The aim is to find the pressure at which the lattice parameter a of ScAlO3 (C2/c) reaches 8.7486 Å, within 0.0100 Å. Calculations with rigid-ion Morse in LAMMPS are used to answer this. Calculations are available only at the settings 0, 4, 8 and 12 GPa.

The initial run is made at 0 GPa and gives 8.9502 Å.

The value so far is too high. Since pressure usually shortens the lattice parameters, the next run used 8 GPa, which gave 8.8110 Å.

A linear estimate from the last two results places the target near 11.6 GPa. The closest setting that can be used is 12 GPa, and it yields 8.7504 Å.

That result is within the tolerance, and the search is complete after three runs.